I need the biaxial strain in the (010) plane at which Nb2W5 (C2/m) has a mean nearest-neighbour distance of 2.718 Å, with a tolerance of 0.002 Å. To find it I ran PBEsol calculations in VASP at several settings. For this check, calculations are possible at -1.5, -1, -0.5 and 0 % only, and I cannot add intermediate settings.

Starting point: 0 %, with a result of 2.746 Å. It is known that stretching a crystal usually moves its atoms apart. The value I have is too high, so I stepped to -1 % on the appropriate side and obtained 2.719 Å. That meets the target within tolerance. I ended the search after two runs.